The aim of this part of the work was to locate the biaxial strain in the (0001) plane for which the minimum direct gap of In2SeS (P-3m1) equals 0.48 eV within a tolerance of 0.01 eV. The calculations were carried out with PBE+D3(BJ) in VASP. Since runs are possible only at -0.5, 0, +0.5 and +1 %, the answer is restricted to these values.

The search started from 0 %, which gives a value of 0.57 eV.

Being too high, this result called for a second run to establish the direction of change. At +1 %, we obtain 0.39 eV.

Drawing a straight line through the last two points suggests that the target is reached at roughly +0.50 %. At the nearest available setting, +0.5 %, the calculation yields 0.48 eV.

The result is thus within the tolerance, and the search concluded after three runs in total.